## Pressure needed for the target elastic constant C11 of CsBr (CsCl type)

Using PBEsol in VASP, we search for the pressure at which the elastic constant C11 of CsBr (CsCl type) equals 52.25 GPa within 2.00 GPa. At present, runs can be done only at 0, 2, 4 and 8 GPa.

Starting at 2 GPa gives 42.13 GPa.

Too low. One point gives no direction, so the second run is at 0 GPa, giving 31.24 GPa.

A straight line through the last two runs reaches the target at about 3.9 GPa. The nearest available setting, 4 GPa, gives 51.68 GPa.

The target, 52.25 GPa, is met within tolerance. Search complete.

Runs to date, in order of execution:

| pressure (GPa) | C11 (GPa) |
|---|---|
| 2 | 42.13 |
| 0 | 31.24 |
| 4 | 51.68 |